The question is at which biaxial strain in the (0001) plane the mean nearest-neighbour distance of Sc3In2N5 (R-3m) reaches 2.2271 Å, within 0.0030 Å. We answer it with PET-MAD-S 1.6 calculations in UPET. The settings we can actually compute are -3, -1.5, 0, +1.5 and +3 %, and no others.

The first calculation is at 0 %, and it gives 2.2599 Å. We are too high at the moment. We know that stretching a crystal usually moves its atoms apart. That points to -1.5 %, which gives 2.2427 Å. A straight line through the last two runs reaches the target at about -2.9 %. The nearest available setting is -3 %, and it gives 2.2261 Å. That is inside the tolerance. No further runs are needed.